Finding the strain along [001] under uniaxial stress at which Al2GaInSb4 (Cm) has the transverse strain we want

The goal is a transverse strain of -0.241 % for Al2GaInSb4 (Cm), within 0.030 %. We look for the strain along [001] under uniaxial stress that gives it. The runs use PET-OMat-S in UPET 0.3.1. The catch is that runs exist for -1, -0.5, +0.5 and +1 % and for nothing in between.

The search begins at +0.5 %, which gives -0.110 %. The value came out too high. What we know is that a crystal that is stretched in one direction usually shrinks across it. So +1 % is the sensible next step. It gives -0.235 %. That is close enough to the target. The search took two runs.